### Selecting from crystals of four elements a crystal with a wanted formation energy

Problem: 11 crystals of four elements are candidates for a formation energy of -0.777 eV/atom, within 0.050 eV/atom. We calculate them one by one with SOGGA in VASP. From earlier calculations, the candidates have the following values of volume per atom.

| candidate | structure | volume per atom (Å³) |
|---|---|---|
| BeHg2PbTe4 | R3m | 33.088 |
| TiMnCo4Sn2 | P4/mmm | 13.116 |
| LaYV2O8 | I-4 | 12.321 |
| YSc2InN4 | P4/mmm | 12.339 |
| NaGa2AgSe4 | I-4 | 25.050 |
| Zr4Ti4CuAg3 | I4mm | 17.955 |
| Zr4Ti4Ag3Au | I4mm | 18.330 |
| In3AgSb2Se2 | P-4m2 | 30.531 |
| AlWSe2S2 | Cmmm | 19.852 |
| Li2HgPbTe4 | I-42m | 32.111 |
| Mg2GaAgSe4 | I-42m | 24.967 |

Earlier results for crystals of four elements show volume per atom and formation energy mostly rising together: a larger volume per atom, a higher formation energy. The next candidate is chosen accordingly.

We start with Li2HgPbTe4: -0.323 eV/atom. Since the value is too high, In3AgSb2Se2 follows, its volume per atom being smaller at 30.531 Å³. It yields -0.144 eV/atom. In3AgSb2Se2 goes the wrong way, contrary to the rule of thumb. So volume per atom is not the whole story. We go on. To bring the value down, we choose a smaller volume per atom. Mg2GaAgSe4 has 24.967 Å³ and gives -0.752 eV/atom. This is the crystal sought, found after three runs.